## Screening crystals of space group Fmmm for a chosen mean nearest-neighbour distance

The question here is which of 11 crystals of space group Fmmm has a mean nearest-neighbour distance of 2.554 Å, within 0.010 Å. We calculate the mean nearest-neighbour distance one candidate at a time with PET-OMat-S in UPET.

To guide the choice we have the mean atomic mass for all candidates, as listed here.

```
candidate     mean atomic mass (u)
NbW2                        153.53
Mn                           54.94
TiTa2Al9                     54.38
Re2W                        185.42
Al7Ni                        30.95
Mn7FeNi8                     56.87
W4Mo3                       146.17
CoRu2                        87.02
Co7Ir                        75.59
Hf3Co4Ni2Si6                 70.47
TaNb2                       122.25
```

For crystals of space group Fmmm, earlier results suggest that a higher mean atomic mass mostly goes with a larger mean nearest-neighbour distance. That tells us which candidate to try.

We start with Mn7FeNi8, and its mean nearest-neighbour distance comes out as 2.501 Å.

With the value below the target, Co7Ir is tried next for its higher mean atomic mass of 75.59 u. The result is 2.476 Å.

Co7Ir doesn't follow the rule of thumb, since its result lies further from the target. So there is more to it than the mean atomic mass. As the result falls short of the target, CoRu2, with a higher mean atomic mass of 87.02 u, is calculated next and gives 2.549 Å.

That matches the target of 2.554 Å, and we can stop after three runs.